Search over pressure for a target maximum zone-centre phonon frequency without LO shift of BaMg2Sb2 (P-3m1)

Calculations with PBEsol in VASP 6.6.1 are used to find the pressure at which the maximum zone-centre phonon frequency without LO shift of BaMg2Sb2 (P-3m1) comes to 245.3 cm⁻¹, within 1.0 cm⁻¹. The runs are limited to 0, 1.5, 3 and 4.5 GPa, and no other settings can be calculated.

A first run was made at 0 GPa, giving 237.2 cm⁻¹.

As the value from the first run, made at the edge of the available settings, was too low, only settings on one side are left to be considered. The run with 1.5 GPa gives 245.0 cm⁻¹.

The tolerance is met, so the search is ended here.